## Finding the biaxial strain in the (100) plane that gives Hf2Te2SeS (Cm) a chosen mean nearest-neighbour distance

At which biaxial strain in the (100) plane does the mean nearest-neighbour distance of Hf2Te2SeS (Cm) reach 2.657 Å, within 0.001 Å? We answer this with calculations using PBE+D3(BJ) in the unnamed code. For this question, the set of allowed settings is fixed: -3, -2, -1 and 0 %.

At 0 %, the first run gives 2.670 Å. The next run uses −1 % and gives 2.663 Å. This choice follows from two facts: the value so far is too high, and stretching a crystal usually moves its atoms apart. A linear estimate from the last two runs puts the target near −1.9 %. We use the closest available setting, −2 %. It gives 2.657 Å. The result meets the target of 2.657 Å within the tolerance. The search stops here.

For reference, the runs described so far are given below in the order of calculation.

| strain (%) | mean nearest-neighbour distance (Å) |
|---|---|
| 0 | 2.670 |
| −1 | 2.663 |
| −2 | 2.657 |